## Tuning the volume per atom of Ba2TiSnO6 (P4/mmm) by strain along [001] under uniaxial stress

Objective: find the strain along [001] under uniaxial stress at which the volume per atom of Ba2TiSnO6 (P4/mmm) reaches 13.376 Å³ within 0.010 Å³. Each run is a PET-MAD-S 1.6 calculation in UPET. Runs are available only at the following settings: -1.2, 0, +1.2 and +2.4 %.

First run: setting 0 %, result 13.454 Å³. As stretching a crystal usually gives it more volume, a value that is too high indicates on which side to continue. The next run uses -1.2 % and yields 13.370 Å³. The search is terminated: the tolerance is satisfied after two runs. Interpolation between the runs gives exactly 13.376 Å³ at about -1.11 %.